**Finding the strain along [11-20] under uniaxial stress that gives Cu2AuI3 (P3m1) a target uniaxial stress**

The task is to find the strain along [11-20] under uniaxial stress at which Cu2AuI3 (P3m1) has a uniaxial stress of -0.74 GPa, to within 0.08 GPa. The calculations use PBEsol in GPAW. Only -2.4, -1.2, +1.2 and +2.4 % can be chosen as settings for a run.

We start at -1.2 % and obtain -0.39 GPa. At this point the value is too high. Recall that more stretching needs more tensile stress. Following this, we move to -2.4 %, which gives -0.77 GPa. This is close enough to -0.74 GPa, so the search is complete after two runs.